The question is which of 11 crystals of four elements has a maximum zone-centre phonon frequency without LO shift of 136.2 cm⁻¹, within 20.0 cm⁻¹. The maximum zone-centre phonon frequency without LO shift is calculated with PET-MAD-S 1.6 in UPET, one candidate at a time.

The mean atomic mass is available for all candidates. The table shows it.

| candidate | structure | mean atomic mass (u) |
|---|---|---|
| ZnSiSbP | R3m | 61.55 |
| BaNa4S2Cl2 | P4/mmm | 40.48 |
| Al5Sb2As2P | R3m | 55.92 |
| AlIn3As3P | P3m1 | 78.40 |
| Cs2AuSbBr6 | P4/mmm | 106.40 |
| Al2GaInN4 | P3m1 | 36.82 |
| RbSr2AsI2 | P-6m2 | 98.24 |
| Al4Sb2AsP | Pm | 57.17 |
| LaAlInN3 | P3m1 | 53.79 |
| Y2GaBSb4 | Pm | 93.17 |
| Sr2Y2P2C | P-6m2 | 61.00 |

For crystals of four elements, earlier results link the mean atomic mass to the maximum zone-centre phonon frequency without LO shift. A higher mean atomic mass mostly means a lower maximum zone-centre phonon frequency without LO shift. Candidates are chosen accordingly.

The first calculation is for AlIn3As3P. The result is 413.8 cm⁻¹.

Since the value is too high, Cs2AuSbBr6 follows. Its mean atomic mass of 106.40 u is higher. The calculation gives 148.9 cm⁻¹.

The tolerance is met. This crystal is the result of the search.